# Finding a specified effective hole mass among crystals of four elements

Among 10 crystals of four elements, we seek one whose effective hole mass equals 2.13 mₑ within 0.07 mₑ. The effective hole mass is computed with PW91 in GPAW, for a single candidate per run. All structures come from a preceding relaxation carried out with PBEsol.

Earlier calculations already give the minimum direct gap for every candidate. These values are collected in the following table.

| candidate | structure | minimum direct gap (eV) |
|---|---|---|
| Li2NbBiO6 | R3 | 1.7 |
| AlGaInAs3 | Imm2 | 0.5 |
| HfSi2GeO8 | I-4m2 | 1.6 |
| ScGaSi2O7 | C2 | 4.2 |
| Li2NbVO6 | R3 | 2.9 |
| TaNbAg2O6 | R3 | 1.8 |
| SrCaTi2O6 | P4mm | 2.5 |
| Mg4ZnCdAs4 | Pm | 0.5 |
| AlGaIn2O6 | R3 | 2.3 |
| HfTiSe2S2 | C2 | 1.7 |

Among crystals of four elements, a larger minimum direct gap mostly goes with a larger effective hole mass, as earlier results show. We use this to choose which candidate to calculate.

Run 1: SrCaTi2O6, which gives 1.40 mₑ. Since we are below the target, we move to a larger minimum direct gap. ScGaSi2O7, at 4.2 eV, gives 2.16 mₑ. Hence this crystal is the one we set out to find, and the search ends.